To establish the share of Zn replaced by Mg at which the density of Zn3CdTe4 (Pm) equaled 5.20 g/cm³ to within 0.07 g/cm³, a series of r2SCAN+D3(BJ) calculations was run in the unnamed plane-wave code. Only the settings 0, 33.3, 66.7 and 100 % were available for the calculations.

A first calculation was performed at 66.7 % and yielded 4.75 g/cm³. The result fell short of the target. Since one run could not indicate the direction, a further run followed at 100 %, which gave 4.30 g/cm³. A linear estimate based on the last two runs gave about 33 %, and the next calculation was made at the nearest setting, 33.3 %. It gave 5.22 g/cm³. The result was accordingly accepted as matching the target of 5.20 g/cm³, and the search was stopped.

The runs were performed in the sequence given in the following table.

| share replaced (%) | density (g/cm³) |
|---|---|
| 66.7 | 4.75 |
| 100 | 4.30 |
| 33.3 | 5.22 |